We sought, among 12 crystals that contain oxygen, a crystal with a mean nearest-neighbour distance of 1.631 Å to within 0.020 Å. Candidates were calculated one after another with PBE using VASP 6.6.1. The known values of the mean atomic mass for the candidates are given in the following table.

```
candidate,mean atomic mass (u)
ZrHfTiPb3O9 (Cm),72
ZnBeO2 (P3m1),27
LaLu2YO6 (R32),67
LiNiIO6 (P312),32
TiWO5 (Pmma),45
NbVTl6O8 (Amm2),94
Si3GeO8 (R3m),24
Al2SnPbO6 (R32),48
Co2PdPtO4 (C2/m),60
Zn3Ga2O6 (R3m),39
ZnCdSeO (I2_12_12_1),68
ZnCdRh4O8 (F-43m),51
```

The choice of candidates was guided by earlier results for crystals that contain oxygen, in which a higher mean atomic mass mostly goes with a larger mean nearest-neighbour distance. The calculation for NbVTl6O8, taken first, gives 2.093 Å. As the result exceeds the target, we turned to a crystal with a lower mean atomic mass, namely Zn3Ga2O6 (39 u), which yields 1.981 Å. Since the result is too high, Si3GeO8, whose mean atomic mass is lower at 24 u, was calculated next, giving 1.623 Å. This crystal thus satisfies the target of 1.631 Å within the tolerance and is the one sought.